At which biaxial strain in the (0001) plane does the band gap of Al2AsP (R3m) reach 1.169 eV, within 0.008 eV? I answer this with PBEsol calculations in Elk. Runs were possible only at -1, -0.5, 0, +0.5 and +1 %, so the answer is limited to these settings.

I start at 0 %, which gives 1.260 eV. This is above the target, and one run does not show which way to move. A second run at +1 % gives 1.335 eV. A linear estimate gives about -1.21 %. The nearest setting to that is -1 %, where the result is 1.170 eV. The target is met at -1 %, with 1.170 eV, after three runs.